From a set of 17 crystals that contain aluminium, a crystal with a density of 12.532 g/cm³, within 0.300 g/cm³, is to be found. For this, r2SCAN calculations in the unnamed code are carried out on one candidate after another.

The candidates are listed below together with their mean atomic mass, which is known in advance.

```
candidate	structure	mean atomic mass (u)
YScAl2N4	P4/mmm	30.5
YSc2Al2N5	R3m	30.3
AlGaO3	R3	28.9
Ti4Al5Ag	P4/mmm	43.4
Al5InN6	P3m1	27.8
ZnAlCu12Bi2	P-6m2	79.6
TaAl2Ni	I4/mmm	73.4
AlCu5Au2	I4/mmm	92.3
Al3InO6	R-3	29.2
AlTlAsP	Pmm2	84.3
AlGaSbP	Pm	62.4
AlIr2W	P4/mmm	148.8
ZrAlCu2	Heusler	61.3
TaAlWMo	F-43m	121.9
TaAlO4	Pc	45.3
Ti6AlSiC4	P-6m2	32.5
Zr2AlRh4Pb	R-3m	103.5
```

Earlier results show a trend for crystals that contain aluminium: those with a higher mean atomic mass mostly have a higher density. Candidates are chosen with this in mind.

1. The search starts with ZnAlCu12Bi2, for which the calculation gives 9.496 g/cm³.
2. Since the value falls short of the target, the next candidate should have a higher mean atomic mass. The calculation for TaAlWMo, whose mean atomic mass is 121.9 u, gives 12.642 g/cm³.

With this result inside the tolerance, the search identifies this crystal as the one sought.